This brief records a search for the biaxial strain in the (0001) plane that brings the density of AlFeBi2O6 (R3) to 8.33 g/cm³, to within 0.02 g/cm³, using PBEsol as implemented in VASP 6.6.1. Only the settings 0, +1, +2 and +3 % are accessible to the calculations.

A first calculation is made at 0 %, with the result 8.45 g/cm³. At this stage the result is too high. It is known that stretching a crystal usually lowers its density. The search therefore moves to +2 %, where the value is 8.22 g/cm³. From the last two runs, a linear estimate puts the target at approximately +1.0 %. The nearest setting that can be used is +1 %, which gives 8.34 g/cm³. This meets the target within the tolerance. The search concludes after three runs.